Using r2SCAN in the unnamed code, I calculate the c-axis lattice thermal conductivity at 300 K of 11 crystals that contain cadmium one at a time until one gives 3.99 W/(m K) within 0.20 W/(m K). For all candidates, the mean atomic mass is known in advance:

```
candidate,structure,mean atomic mass (u)
Cd2HgTe3,P3m1,134.70
ZnCd3Te4,P3m1,114.13
CdAg2GeTe4,I-42m,113.90
MgCd2Se3,P3m1,81.01
ZnCdTe2,P3m1,108.25
GaCd2AgSe4,I-42m,89.79
MgCdS2,I-42d,50.21
CdAg2SnSe4,I-42m,95.34
Mg2ZnCdS4,P3m1,44.33
InCd2AgSe4,I-42m,95.42
Zn5Cd2S7,R3m,55.44
```

Among crystals that contain cadmium, those with a higher mean atomic mass have mostly shown a lower c-axis lattice thermal conductivity at 300 K in earlier results. I relied on this when selecting candidates. For CdAg2GeTe4, the first candidate, I get 1.06 W/(m K). The result is too low. I move to a lower mean atomic mass and try GaCd2AgSe4 (89.79 u), which gives 2.08 W/(m K). A straight line through the last two results puts the target at a mean atomic mass of about 44.64 u. Of the remaining candidates, Mg2ZnCdS4 comes nearest (44.33 u), and it gives 5.59 W/(m K). The last two results, joined by a straight line, suggest a mean atomic mass of about 65.05 u. I take Zn5Cd2S7 (55.44 u) as the nearest candidate left and get 6.53 W/(m K). Contrary to the rule of thumb, Zn5Cd2S7 took the value further from the target. The mean atomic mass clearly does not decide everything, and I go on. To bring the value down, I pick MgCd2Se3, with a higher mean atomic mass (81.01 u), and get 4.07 W/(m K). So this crystal is the one I was looking for, found after five runs.